Calculations with rev-vdW-DF2, performed in VASP, were used to establish at which biaxial strain in the (0001) plane the density of MoSeS (P6_3mc) came to 5.907 g/cm³ within a tolerance of 0.010 g/cm³. The calculations were restricted to -1, 0, +1 and +2 %, and no other settings were available.

Starting at 0 %, the calculation gave a value of 6.004 g/cm³. The current value was too high, and because stretching a crystal usually lowers its density, the search turned to the side this implied. At +2 % the result was 5.821 g/cm³. A linear estimate put the target at approximately +1.1 %. The closest setting that could be used was +1 %, where the result was 5.911 g/cm³. This value satisfied the tolerance set for the target, and the search finished after three runs in total.